### Matching a set entropy at 298 K within a group of crystals of space group R-3m that contain sulfur

Calculations with PBEsol in VASP search 10 crystals of space group R-3m that contain sulfur for an entropy at 298 K of 43.04 J/(K·mol of atoms), within 0.40 J/(K·mol of atoms). One candidate is calculated at a time. The table lists the candidates with their known mean atomic mass.

| candidate | mean atomic mass (u) |
|---|---|
| LiYS2 | 40.0 |
| NaLuS2 | 65.5 |
| CdPb3S4 | 107.8 |
| YTlS2 | 89.4 |
| CuInS2 | 60.6 |
| NaLaS2 | 56.5 |
| CsLuS2 | 93.0 |
| TlBiS2 | 119.4 |
| CsLaS2 | 84.0 |
| NaBiS2 | 74.0 |

In crystals of space group R-3m that contain sulfur, the mean atomic mass and the entropy at 298 K mostly rise together, as earlier results show. Those with a higher mean atomic mass thus tend to have a higher entropy at 298 K. This guided the search.

The first calculation, for CsLaS2, gives 39.68 J/(K·mol of atoms). This is too low. A crystal with a higher mean atomic mass is next. This is CdPb3S4, with a mean atomic mass of 107.8 u. It gives 42.86 J/(K·mol of atoms). This is the crystal that was looked for. No further crystals were checked.